The question is at which strain along [010] under uniaxial stress the mean nearest-neighbour distance of ZrWMo2N4 (P2/m) reaches 2.189 Å, within 0.001 Å. Calculations with r2SCAN in VASP are used to answer it. Only the settings -1.5, 0, +1.5 and +3 % were available for the calculations.

The series began at 0 %, with a result of 2.183 Å.

It is known that stretching a crystal usually moves its atoms apart. As the present value is too low, the search moved to +1.5 %, which gave 2.186 Å.

The last two results, joined by a straight line, indicate roughly +3.0 %. At +3 %, the closest setting, the result was 2.189 Å.

The result at +3 %, 2.189 Å, falls within the tolerance. The target of 2.189 Å was thus met after three runs.

A complete record of the runs, arranged in the order in which they were performed, is given below.

```
strain (%)  mean nearest-neighbour distance (Å)
0                                         2.183
1.5                                       2.186
3                                         2.189
```